# Setting the density of ZnF2 (rutile) through the choice of pressure

We want the pressure at which ZnF2 (rutile) has a density of 5.354 g/cm³, to within 0.020 g/cm³. The runs use LDA in CP2K 2026.2. The available settings are 0, 3, 6, 9 and 12 GPa. There are no runs at any other setting.

Starting point: 0 GPa, which gives 5.119 g/cm³. We know that pressure raises the density. With the current value too low, that points to 6 GPa, and the run there gives 5.341 g/cm³. That is close enough to 5.354 g/cm³, within the tolerance, so the search ends after two runs.